For KNiF3 (cubic perovskite), the biaxial strain in the (001) plane giving a strain normal to the plane of -1.6 % within 0.2 % is searched for, using r2SCAN as implemented in the unnamed plane-wave code. The settings considered here are restricted to -3, -1.5, +1.5 and +3 %.

A first calculation at +1.5 % gives -0.8 %. It is known that a crystal that is stretched in a plane usually gets thinner across it. With the current value too high, the calculation was therefore repeated at +3 %, which yielded -1.6 %. This lies within the tolerance, and the search was concluded after two runs.